### The transverse strain of SnO2 (rutile) as a function of strain along [001] under uniaxial stress

A series of AM05 calculations in SIESTA was undertaken to establish the strain along [001] under uniaxial stress at which the transverse strain of SnO2 (rutile) lies within 0.04 % of 0.19 %. It should be noted that results can be obtained only at -1, -0.5, +0.5 and +1 %.

The initial run was made at -1 % and produced 0.38 %. It is established that a crystal that is stretched in one direction usually shrinks across it. Given that the value so far is too high, the next setting to examine is +0.5 %, and its result is -0.19 %. On a straight-line estimate through the last two results, the target lies at about -0.50 %. The next run was therefore made at -0.5 %, the nearest possible setting, and gave 0.19 %. The result is within the tolerance, so no further runs are required.